# Selection of a crystal with a target ionisation energy from films that contain germanium

Calculations with PBEsol in Quantum ESPRESSO 7.5 are used to identify which of 14 films that contain germanium has an ionisation energy of 4.84 eV, within 0.10 eV. The candidates are treated one at a time. Values of the band gap, known from earlier calculations, are tabulated below for all candidates.

\begin{tabular}{lrrr}
\hline
candidate & crystal structure & film & band gap (eV) \\
\hline
Zn2GeO4(110) & I-42d & 7.6 Å & 2.23 \\
GeSiC2(11-20) & R3m & 7.9 Å, H-capped & 2.08 \\
GeSnO4(001) & P-42\_1m & 18.3 Å & 0.17 \\
Si2Ge2Br(010) & – & 13 Å, H-capped, Br at the surface & 0.22 \\
TiGeO4(001) & I4\_1/a & 10.2 Å & 2.56 \\
Ge2SnSe2S(11-20) & P3m1 & 5.9 Å & 0.43 \\
MgZnGe3O8(100) & – & 10 Å, Zn at the surface & 3.14 \\
Sc2HfGeO7(010) & Cm & 13.2 Å & 3.93 \\
SiGe4(100) & C2/m & 11.5 Å, H-capped & 0.90 \\
Y2HfGeO7(010) & Cm & 9.3 Å & 3.69 \\
Ge2Sb2Te5(010) & Cm & 12.0 Å & 0.35 \\
Si5Ge3C2(100) & Imm2 & 3.5 Å & 0.69 \\
GeSnSeS(11-20) & R3m & 6.0 Å & 0.37 \\
Si3GeC2(100) & Imm2 & 6.2 Å & 0.40 \\
\hline
\end{tabular}

For films that contain germanium, earlier results indicate that the ionisation energy is mostly higher where the band gap is larger. The choice of the next candidate follows this. A first calculation for SiGe4(100) yields 4.57 eV. Since the value is too low, a candidate with a larger band gap follows, namely GeSiC2(11-20) with 2.08 eV. The calculation gives 4.80 eV. This identifies the crystal sought, after two runs.